# Picking a crystal with a set density from crystals of the CsCl type

Which of these 13 crystals of the CsCl type has a density of 4.854 g/cm³, give or take 0.400 g/cm³? One candidate at a time, r2SCAN calculations in VASP answer that.

Already known for every crystal is the mean atomic mass, given in the table below.

```
candidate,mean atomic mass (u)
NaCu,43.27
BAs,42.87
GdMn,106.09
InPd,110.62
HfMo,137.22
LuHg,187.78
TiRh,75.39
PbTe,167.40
KF,29.05
SiGe,50.36
SrCd,100.02
ClO,25.72
LuBe,91.99
```

For crystals of the CsCl type, earlier results suggest that a higher mean atomic mass usually comes with a higher density, so the choice follows that trend. The first candidate is KF, and its density comes out as 3.005 g/cm³. Too low. Moving to a higher mean atomic mass, the next candidate is SiGe at 50.36 u, giving 5.062 g/cm³. Close enough: this is the crystal that was wanted.